The target is a mean nearest-neighbour distance of 2.5343 Å for WSe2 (P6_3/mmc), with a tolerance of 0.0006 Å. Runs with MACE-MPA-0+D3(BJ) in MACE 0.3.16 are made at different values of the strain along [1-100] under uniaxial stress until it is met. Calculations are available only at -1.6, -0.8, 0, +0.8 and +1.6 %.

At +1.6 %, the first calculation gives 2.5404 Å. The value so far is too high. It is known that stretching a crystal usually moves its atoms apart. The next run therefore uses +0.8 %, which gives 2.5401 Å. The last step went the right way but not far enough. The next run is at -0.8 %, further on. It gives 2.5341 Å. This result is within the tolerance. No further run is needed.